At what pressure does the minimum direct gap of HfTiO4 (I-4m2) reach 2.994 eV, within 0.005 eV? Calculations with r2SCAN in GPAW are used to answer this. Structural relaxation had been carried out earlier with PBEsol. Calculations are available at the following settings only: 0, 2.5, 5 and 10 GPa.

Starting at 0 GPa, one obtains 2.963 eV. The search began at the end of the range. That first value was too low. So the remaining settings all lie on one side. Next comes 2.5 GPa, which gives 2.994 eV. That result lies within the tolerance, and the search is complete.